Goal: find the pressure at which the volume per atom of GaAuSe2 (P3m1) reaches 25.85 Å³, within 0.08 Å³. Calculations with PBE in GPAW are used to answer this. Available settings for the runs: 0, 1, 2 and 3 GPa, and no others.

At 0 GPa, the first calculation returns 26.89 Å³. Current result is too high, and pressure lowers the volume per atom. That points to 1 GPa, which comes out at 26.29 Å³.

From the last two runs, a linear estimate gives roughly 1.7 GPa. The closest setting that can be run is 2 GPa, and it yields 25.80 Å³. This meets the tolerance. Search finished.